The goal is to find, among 15 films that contain palladium, one with a maximum atomic spin moment of 0.869 μB to within 0.100 μB. We compute the maximum atomic spin moment candidate by candidate, using r2SCAN in VASP. One thing to keep in mind is that the structures were relaxed beforehand with a different method, PBEsol. The table below lists the density of states near the Fermi level of each candidate, known from earlier calculations.

| candidate | crystal structure | film | DOS within 0.2 eV of the Fermi level (states/eV per atom) |
|---|---|---|---|
| Co3Pd2Ir(100) | – | 8 Å, Ir at the surface | 0.830 |
| Ni2PdPt(001) | – | 9 Å, Pt at the surface | 0.819 |
| Ni5Pd(001) | P2/m | 12.2 Å | 1.199 |
| CoPdSn2(10-10) | P-3m1 | 3.4 Å | 0.622 |
| CoNiPd2(110) | Pmmm | 8.5 Å | 0.944 |
| CrCo2Pd3O6(010) | C2/m | 12.8 Å | 0.248 |
| Ni2Pd(100) | Immm | 6.5 Å | 1.134 |
| Co2NiPd(110) | Pmmm | 4.2 Å | 0.861 |
| MnPd(110) | CsCl type | 17.4 Å | 0.433 |
| MnFeNiPd(110) | P4mm | 7.6 Å | 0.546 |
| FePd3(111) | Cu3Au type | 8.8 Å | 0.608 |
| MnPdGe(10-10) | P-62m | 10.2 Å | 0.346 |
| NiPd(11-20) | WC type | 6.6 Å | 0.773 |
| Ba2CoPdAs2(11-20) | – | 9 Å, Co at the surface | 0.427 |
| CoPd(001) | C2/m | 8.7 Å | 0.786 |

Earlier results for films that contain palladium show that those with a higher density of states near the Fermi level mostly have a smaller maximum atomic spin moment, so we use that to choose. We start with FePd3(111), whose maximum atomic spin moment comes out as 3.492 μB. The result exceeds the target, and the search turns to a higher density of states near the Fermi level. The choice is Ni5Pd(001), at 1.199 states/eV per atom, which yields 0.866 μB. That matches 0.869 μB, so the search ends here after two runs.